The task is to find the biaxial strain in the (0001) plane at which InHg (R-3m) has an in-plane stress of −0.84 GPa, to within 0.10 GPa. I use r2SCAN+SOC in the unnamed code for the runs. In this workflow I am limited to the settings -2.4, -1.2, +1.2 and +2.4 %.

At +1.2 %, the first calculation yields 0.17 GPa. So far the result has been too high. More stretching needs more tensile stress, which is why I chose −1.2 % for the next run. The result was −0.57 GPa.

A straight line through the last two runs reaches the target at about −2.1 %. The nearest available setting is −2.4 %, which gives −1.29 GPa. Between the neighbouring settings −2.4 % and −1.2 % the result passes −0.84 GPa, but it lands within the tolerance at neither. The nearest result is −0.57 GPa, at −1.2 %. A straight-line estimate places the target at about −1.6 %.